**Lattice parameter a of LiCuO2 (C2/m) as a function of pressure**

Below, the pressure is varied for LiCuO2 (C2/m) until its lattice parameter a lies within 0.0100 Å of 5.4747 Å. The calculations were done in UPET with PET-OMAD-S+D3(BJ). Calculations are available only at the following settings: 0, 2.5, 5 and 10 GPa.

A first calculation at 0 GPa yields 5.5605 Å.

At this point the result is too high. It is known that pressure usually shortens the lattice parameters. The search therefore continues with 2.5 GPa, and the value becomes 5.4754 Å.

The result lies within the tolerance, and no further runs are needed.